# The volume per atom of CaBr2 (rutile) as a function of pressure

At which pressure does the volume per atom of CaBr2 (rutile) reach 32.31 Å³, within 0.10 Å³? This is answered here by calculations with PBE in SIESTA 5.4.2. For reference, the available settings are 0, 1, 2 and 3 GPa, and no others.

At 0 GPa, the first calculation yields 34.49 Å³. So far the result is too high, and pressure lowers the volume per atom. The search therefore continues with 2 GPa, and the value becomes 32.35 Å³. This falls within the tolerance, so the search is complete.